We search among 12 crystals of space group Immm for a crystal with a maximum zone-centre phonon frequency without LO shift of 173.57 cm⁻¹, within 20.00 cm⁻¹. We calculate the maximum zone-centre phonon frequency without LO shift for one candidate at a time with PET-MAD-S 1.6 in UPET. The table below lists the mean atomic mass, which we know in advance for all candidates.

| candidate | mean atomic mass (u) |
|---|---|
| Zr2HfCN2 | 66.8 |
| ScTi2N3 | 30.5 |
| AgRu3 | 102.8 |
| TaNb2C3 | 67.1 |
| Cd5Se4S | 91.0 |
| NbMo3 | 95.2 |
| HfTi2CN2 | 52.4 |
| AuPd2 | 136.6 |
| Ba3Al2Pb2 | 125.8 |
| ZnSn2F6 | 46.3 |
| WSiGe2O8 | 40.4 |
| CuAgAu2Sn2 | 133.8 |

The choice of candidates follows a trend seen in earlier results for crystals of space group Immm. In these, a higher mean atomic mass usually comes with a lower maximum zone-centre phonon frequency without LO shift. The search begins with ZnSn2F6, which yields 441.09 cm⁻¹. To bring the value down, we move to Cd5Se4S, which has a higher mean atomic mass (91.0 u). Its result is 216.50 cm⁻¹. A straight line through the last two results puts the target at a mean atomic mass of about 99.5 u. Of the remaining candidates, AgRu3 comes closest (102.8 u) and gives 265.90 cm⁻¹. Against expectation, the result for AgRu3 is further from the target, so the mean atomic mass gives only partial guidance. We keep searching. Since the result is too high, the next candidate has a higher mean atomic mass. Ba3Al2Pb2 (125.8 u) gives 352.83 cm⁻¹. The result for Ba3Al2Pb2 moves away from the target, against the rule of thumb, so the mean atomic mass is not all that counts. We continue the search. To bring the value down, we move to AuPd2, which has a higher mean atomic mass (136.6 u). Its result is 170.40 cm⁻¹. This crystal is therefore the one we look for, and the search ends.